# Target transverse speed of sound: candidates from crystals that contain aluminium

Which of these 12 crystals that contain aluminium comes to a transverse speed of sound of 4.093 km/s within 0.100 km/s? Candidates are taken one at a time, with r2SCAN calculations in VASP 6.6.1. For each candidate, the mean nearest-neighbour distance from previous calculations is listed below.

| candidate | structure | mean nearest-neighbour distance (Å) |
|---|---|---|
| VAlFe2 | Heusler | 2.45 |
| Sc2AlN3 | Immm | 2.13 |
| Rb2KAlF6 | Fm-3m | 2.14 |
| Al3P2N | P3m1 | 2.13 |
| TaNbAl6 | Cmmm | 2.71 |
| AlIn2N3 | Immm | 2.17 |
| AlB3P4 | Amm2 | 2.03 |
| Al2GaP3 | P3m1 | 2.37 |
| Al4As3P | P-43m | 2.41 |
| Al2Pd | antifluorite | 2.55 |
| CsAlS2 | C2/c | 2.61 |
| GaAl3N4 | P-43m | 1.90 |

Among crystals that contain aluminium, a larger mean nearest-neighbour distance has mostly gone with a lower transverse speed of sound in earlier results. The search uses this as a guide. Starting with Al3P2N: 4.630 km/s. Since that is too high, AlIn2N3 is run next for its larger mean nearest-neighbour distance (2.17 Å). It gives 4.122 km/s. This crystal meets the target of 4.093 km/s, so no further candidates need checking.